Biaxial strain in the (0001) plane and the band gap of Li2NbBiO6 (R-3)

Target: a band gap of 1.46 eV for Li2NbBiO6 (R-3), within 0.01 eV. Variable: biaxial strain in the (0001) plane. Method: SCAN in GPAW. The geometries come from an earlier relaxation with PBE. The calculations can be done at 0, +0.75, +1.5 and +2.25 % and at no other setting.

The search begins at 0 %, with a result of 1.57 eV. A value that is too high at an end setting leaves one direction open. The search takes that direction. +0.75 % gives 1.54 eV.

The last two runs define a straight line. It hits the target near +2.75 %. The run at +2.25 %, the nearest setting, gives 1.46 eV. The result is close enough to the target 1.46 eV. No further run is needed.